### Screening crystals of space group P2_13 that contain oxygen by band gap

Which of 11 crystals of space group P2_13 that contain oxygen has a band gap of 2.29 eV, within 0.20 eV? The band gap is calculated with PBEsol in GPAW 26.7.0, one candidate at a time.

The table lists the mean nearest-neighbour distance for each candidate, taken from earlier calculations.

```
candidate  mean nearest-neighbour distance (Å)
HfWO4                                    2.046
GeO2                                     1.754
WSnO4                                    1.844
SnO2                                     1.929
HfSO                                     2.236
SnSO                                     2.290
K3BiO3                                   2.330
CO2                                      1.254
SiO2                                     1.624
WPbO4                                    1.869
ZrSO                                     2.237
```

In earlier results for crystals of space group P2_13 that contain oxygen, those with a larger mean nearest-neighbour distance mostly have a smaller band gap. The choice of candidate follows this trend.

The search starts with HfWO4, which gives 0.00 eV. Since the result lies below the target, SiO2 comes next, with a smaller mean nearest-neighbour distance of 1.624 Å. Its value is 5.65 eV. A linear estimate gives a mean nearest-neighbour distance of about 1.875 Å for the target. Among those left, WPbO4 with 1.869 Å is closest, and its value is 4.41 eV. The value exceeds the target, which points to a larger mean nearest-neighbour distance. SnO2, with 1.929 Å, gives 2.18 eV. This crystal fits the target, and no further candidates are needed.